# Adjusting the strain along [010] under uniaxial stress to reach a set transverse strain in Fe2Ni3Pt3 (Cmmm)

We sought the strain along [010] under uniaxial stress at which the transverse strain of Fe2Ni3Pt3 (Cmmm) reaches -0.461 % to within 0.100 %, using PBE calculations in VASP. Runs are available at -3, -1.5, +1.5 and +3 % and at no other settings.

The first run was performed at -3 % and gave 1.183 %.

The next setting, -1.5 %, was selected on physical grounds: the value so far was too high, and a crystal that is stretched in one direction usually shrinks across it. This run gave 0.572 %.

A straight line through the last two points reaches the target at about +1.0 %. The nearest available setting is +1.5 %, which gave -0.526 %.

The result is within the tolerance, and no further runs were needed. In total the search took three runs.